# Finding the biaxial strain in the (11-20) plane that gives BiFeO3 (R3c) a chosen density

At what biaxial strain in the (11-20) plane does the density of BiFeO3 (R3c) come to 8.77 g/cm³, within 0.02 g/cm³? I answered this with PBEsol calculations in the unnamed plane-wave code. In practice, runs were possible at the following settings and no others: -2, -1, 0, +1 and +2 %.

Starting at 0 % gives a value of 8.58 g/cm³. It is known that stretching a crystal usually lowers its density. As the result up to this point was too low, this pointed towards -2 %, which gave 8.78 g/cm³. This is close enough to 8.77 g/cm³ to meet the tolerance, and so the search ended. Interpolation between the runs places exactly 8.77 g/cm³ at about -1.90 %.